### Search over biaxial strain in the (0001) plane for the band gap of TiSiC2 (P6_3mc)

Looking for the biaxial strain in the (0001) plane that gives TiSiC2 (P6_3mc) a band gap of 0.764 eV (within 0.010 eV). Using PBE in Quantum ESPRESSO. Settings are limited to -2, -1, 0, +1 and +2 %. Other values cannot be run.

First run at 0 %: 1.020 eV.

Too high. One run does not show which way to go. Second run at +1 %: 1.035 eV.

Wrong direction. Next: −1 %, on the other side. It gives 0.892 eV.

A line through the last two points hits the target near −2.8 %. Closest option is −2 %. Got 0.765 eV.

Close enough to 0.764 eV. Search done after four runs.

Here are the runs in the order they were done.

```
strain (%),band gap (eV)
0,1.020
1,1.035
-1,0.892
-2,0.765
```